**Searching among point defects in crystals that contain rhodium for a target defect formation energy**

Which of these 12 point defects in crystals that contain rhodium has a defect formation energy of 3.381 eV, give or take 0.100 eV? We work through them one by one with PBE runs in the unnamed code.

Each candidate's outward shift of the neighbours is known from previous calculations and listed below.

```
candidate,crystal structure,defect,mean outward shift of neighbours (Å)
Rh2O3,R-3c,"O vacancy, cell of 39 atoms",-0.081
Li2Ga4PtRh,R-3m,"Rh-on-Li antisite, cell of 32 atoms",-0.008
LaRh3B2,P6/mmm,"La-on-Rh antisite, cell of 36 atoms",0.305
Pd2Rh,CdI2 type,"Rh-on-Pd antisite, cell of 27 atoms",-0.017
Na2LiRh3O6,C2/m,"Na vacancy, cell of 35 atoms",0.023
LaLuRh6B4,P6/mmm,"Lu-on-Rh antisite, cell of 36 atoms",0.264
PtRh,P4/mmm,"Pt-on-Rh antisite, cell of 32 atoms",0.017
RhRu3,P-6m2,"Rh vacancy, cell of 35 atoms",-0.025
CaRh2,cubic Laves,"Rh vacancy, cell of 23 atoms",0.040
ZnRh2O4,spinel,"Rh-on-Zn antisite, cell of 56 atoms",0.079
LiRh2Si2,P4/mbm,"Li-on-Si antisite, cell of 30 atoms",0.009
RhIr3O8,P2/m,"Ir vacancy (site 1 of 2), cell of 23 atoms",0.127
```

The choice is guided by earlier results for point defects in crystals that contain rhodium, where a larger outward shift of the neighbours mostly came with a higher defect formation energy.

Run 1 is the Rh-on-Li antisite in Li2Ga4PtRh, and the defect formation energy comes out as −0.105 eV.

Below target. Next is the La-on-Rh antisite in LaRh3B2, with a larger outward shift of the neighbours (0.305 Å). Result: 3.322 eV.

So this crystal is the one the search was after. Done after two runs.